## Selecting a crystal from crystals that contain oxygen by its minimum direct gap

The task is to find, among 10 crystals that contain oxygen, a crystal with a minimum direct gap of 4.10 eV to within 0.10 eV. Each candidate is calculated in turn with G0W0@r2SCAN in VASP 6.6.1. The calculations start from structures that had already been relaxed with PBEsol. The mean atomic mass is already known for every candidate and is listed in the table below.

| candidate | mean atomic mass (u) |
|---|---|
| AlGa2Au3O6 (C2/m) | 71.1 |
| LaScAl2O6 (P-3m1) | 33.4 |
| Ba2TiPbO6 (Fm-3m) | 62.6 |
| Ca2Hf2S3O3 (Fmm2) | 58.1 |
| Ca2MgO3 (Immm) | 25.4 |
| ZnO (rock salt) | 40.7 |
| Ba2TiSnO6 (Fm-3m) | 53.7 |
| SbO2 (C2/c) | 51.3 |
| Ba2ZrTiO6 (Fm-3m) | 51.0 |
| Ca2Zr2S3O3 (Fmm2) | 40.7 |

Among crystals that contain oxygen, a higher mean atomic mass has mostly gone with a smaller minimum direct gap in earlier results, which helped direct the search.

The first calculation, for Ca2MgO3, yields 6.43 eV. The result is above the target, so Ba2ZrTiO6, with a higher mean atomic mass of 51.0 u, is calculated next and gives 4.00 eV. This is the crystal that was sought, and the search ends here.